Goal of this workflow: a density of 4.177 g/cm³ (within 0.006 g/cm³) for ZnS (P6_3mc), reached by adjusting the biaxial strain in the (0001) plane. Each run is a Stillinger-Weber calculation in LAMMPS 22 Jul 2025. Only the following settings are available for runs: -3, -2, -1 and 0 %.

We start at -2 % and get 4.161 g/cm³. So far the value is too low, and stretching a crystal usually lowers its density. That points to -3 % as the next setting, and it gives 4.189 g/cm³. No available setting meets the target. Neighbouring settings -3 % and -2 % bracket 4.177 g/cm³, yet both results fall outside the tolerance. Of the two, -3 % comes closest at 4.189 g/cm³, and linear interpolation puts the target near -2.6 %.